We vary the biaxial strain in the (001) plane for Sn (I4_1/amd). The goal is a Fermi velocity of 11.93 ×10⁵ m/s, within 0.02 ×10⁵ m/s. The calculations use PBE+SOC in FLEUR MaX-R8.1. These calculations start from structures relaxed with PBE. The runs are limited to -3, -1.5, 0, +1.5 and +3 %.

The first setting tried is 0 %. It yields 12.10 ×10⁵ m/s. We are above the target. With one run, the trend is unknown. The next run is at −3 % and gives 12.24 ×10⁵ m/s. A linear estimate from the last two runs points to about +3.6 %. We take the nearest setting, +3 %. The result is 11.92 ×10⁵ m/s. The tolerance is met. The search took three runs in total.